Which of 10 crystals of the CsCl type has a density of states near the Fermi level of 2.34 states/eV per atom, within 0.07 states/eV per atom? Candidates are calculated one at a time with LDA in ABINIT. All calculations use structures relaxed earlier with PBE. The following table gives the mean atomic mass of every candidate, known in advance.

```
candidate,mean atomic mass (u)
ZrPd,99
NaIn,69
AlRu,64
TaRu,141
ZrCo,75
ZrTi,70
TiRu,74
AlCu,45
IrRu,147
ZrRh,97
```

In earlier results on crystals of the CsCl type, mean atomic masses and densities of states near the Fermi level mostly rise together, a higher mean atomic mass going with a higher density of states near the Fermi level. The search relies on this.

1. The search starts with TaRu, whose density of states near the Fermi level comes out as 1.56 states/eV per atom.
2. Next, with a higher mean atomic mass: IrRu (147 u), giving 2.30 states/eV per atom.

With this crystal the target 2.34 states/eV per atom is met, and the search ends after two runs.